### Finding the thickness of a film with (111) faces that gives SrF2 (fluorite) a chosen band gap

What thickness of a film with (111) faces brings the band gap of SrF2 (fluorite) to 8.499 eV? We accept anything within 0.005 eV and find it with HSE06@PBE calculations in GPAW. One thing to keep in mind is that the structures were relaxed with PBEsol before these calculations were done. Keep in mind that runs are possible only at 6.6, 10, 13.3 and 16.6 Å, and at no other setting.

A first run at 13.3 Å gives 8.490 eV.

Too low so far, and one run doesn't tell us the direction. We try 16.6 Å next and get 8.502 eV. That falls within the tolerance, so we are done.